**Screening of crystals of space group I-4 for a chosen band gap**

The aim is a band gap of 3.1 eV (within 0.2 eV) among 11 crystals of space group I-4. PBEsol calculations in SIESTA treat one candidate at a time. Before the present calculations, each structure was relaxed with PBE.

Each candidate's mean atomic mass, available beforehand, is tabulated below.

\begin{tabular}{lr}
\hline
candidate & mean atomic mass (u) \\
\hline
Si5GeN8 & 23.2 \\
GeSn5N8 & 55.6 \\
GaAuGeTe4 & 121.4 \\
ZrHfSi2O8 & 37.8 \\
ZrHfGe2O8 & 45.2 \\
ZrHfSiGeO8 & 41.5 \\
HfSi5N8 & 30.8 \\
SiGe4SnN8 & 39.2 \\
MnGaCu2Se4 & 71.0 \\
ZrSi5N8 & 24.6 \\
ZrWS4 & 67.2 \\
\hline
\end{tabular}

Among crystals of space group I-4, a higher mean atomic mass has mostly gone with a smaller band gap in earlier results. The choice of candidates follows this trend.

1. The calculation for GaAuGeTe4 comes first and returns 0.2 eV.
2. A lower mean atomic mass is needed, and MnGaCu2Se4 (71.0 u) is calculated next, returning 0.0 eV.
3. With MnGaCu2Se4, the rule of thumb based on mean atomic mass fails, and the result moves away from the target. The search continues. Next is Si5GeN8, whose mean atomic mass of 23.2 u is lower. Its result is 3.4 eV.
4. From a straight line through the two latest points, the target lies near a mean atomic mass of 27.4 u. We calculate ZrSi5N8, at 24.6 u, and obtain 3.2 eV.

Since this agrees with the target of 3.1 eV, the search ends with this crystal.